# Finding a wanted elastic constant C13 among crystals of space group R3m

Among 12 crystals of space group R3m, we look for an elastic constant C13 of 35.1 GPa, give or take 3.0 GPa. The candidates are calculated one after another using MACE-MPA-0+D3(BJ) in MACE 0.3.16.

From earlier calculations we already know the mean nearest-neighbour distance of each candidate:

```
candidate	mean nearest-neighbour distance (Å)
In5SbAs4	2.666
Sc2TeSe2	2.725
Al2SeS	2.382
MgZn4O5	1.986
KNbSe3	2.668
Cd3Hg2SeS4	2.557
Cd2PbI6	3.081
Mg2Pb3SeS4	2.789
AlInCdO4	2.005
ZnGeN2	1.888
ScZn3InO6	2.012
InTl3CdAs4Se	2.664
```

For crystals of space group R3m, earlier results suggest a simple guide: a larger mean nearest-neighbour distance usually comes with a lower elastic constant C13. Our first calculation is for InTl3CdAs4Se, and it gives an elastic constant C13 of 38.7 GPa. With the result above the target, the next choice is Sc2TeSe2, which has a larger mean nearest-neighbour distance of 2.725 Å. Its result is 4.9 GPa. We need to go up, so we try a smaller mean nearest-neighbour distance: In5SbAs4 at 2.666 Å, which gives 34.9 GPa. That meets the target of 35.1 GPa, and this crystal is the one we were after.